## Search over biaxial strain in the (001) plane for a target mean nearest-neighbour distance in Mo6C5 (C2/m)

At which biaxial strain in the (001) plane does Mo6C5 (C2/m) attain a mean nearest-neighbour distance of 2.080 Å, within 0.001 Å? The question was addressed by a series of LAK calculations in VASP. No settings other than -0.8, 0, +0.8 and +1.6 % are accessible in the calculations.

An initial calculation at +1.6 % resulted in 2.069 Å. The first run was made at the extreme end of the available settings, and its result was too low. Only settings on one side therefore remain, and 0 % was taken next. It gave 2.076 Å. A straight line through the last two runs reaches the target at about -0.91 %. The nearest available setting, -0.8 %, gave 2.080 Å. The required value of 2.080 Å is reproduced within the tolerance. No further settings were tried.

The following table collects every run described in this section, ordered as they were made.

```
strain (%)  mean nearest-neighbour distance (Å)
1.6                                       2.069
0                                         2.076
-0.8                                      2.080
```